**Determination of the strain along [0001] under uniaxial stress that gives CoRh (R-3m) a specified mean nearest-neighbour distance**

Calculations with PBEsol in VASP are used to find the strain along [0001] under uniaxial stress at which the mean nearest-neighbour distance of CoRh (R-3m) comes to 2.566 Å, to within 0.002 Å. Calculations are available only at -0.8, 0, +0.8 and +1.6 %.

A first calculation at +0.8 % yields 2.579 Å.

The value obtained so far is too high. Since stretching a crystal usually moves its atoms apart, the next setting is -0.8 %, which gives 2.554 Å.

A linear estimate from the last two runs places the target at about -0.03 %. The run is made at 0 %, the nearest available setting, and gives 2.567 Å.

The result meets the target of 2.566 Å within the tolerance, so the search stops after three runs.